# GaAgSO (Pmm2): biaxial strain in the (010) plane required for a given mean nearest-neighbour distance

This search determined the biaxial strain in the (010) plane at which the mean nearest-neighbour distance of GaAgSO (Pmm2) equalled 2.082 Å within 0.001 Å, using PBEsol in VASP 6.6.1. Only the settings -3.6, -2.4, -1.2 and 0 % were open to calculation.

The run at 0 % came first and gave 2.101 Å. It was known that stretching a crystal usually moves its atoms apart. As the value was too high, -1.2 % was chosen next, and it gave 2.091 Å. A straight line through the last two runs reached the target at about -2.3 %. The nearest available setting, -2.4 %, gave 2.082 Å. This met the tolerance, and the search stopped after three runs.